Finding the pressure that gives SeS2 (C2) a set density

The task: find the pressure that gives SeS2 (C2) a density of 3.806 g/cm³, within 0.050 g/cm³. We calculate with PBE+D3(BJ) in VASP. Our data set gives results at 0, 1, 2 and 4 GPa only.

At 0 GPa the calculation gives 3.335 g/cm³. Physics points the way here: pressure raises the density. With the value too low, we pick 2 GPa. The result is 3.715 g/cm³.

The change helps, but too little. The next run goes further, to 4 GPa, and yields 3.960 g/cm³. We find no suitable setting. The target of 3.806 g/cm³ falls between the results for the neighbouring settings 2 GPa and 4 GPa. Both lie outside the tolerance. Of the two, 2 GPa comes closest with 3.715 g/cm³. Interpolating in a straight line, we estimate the target at about 2.7 GPa.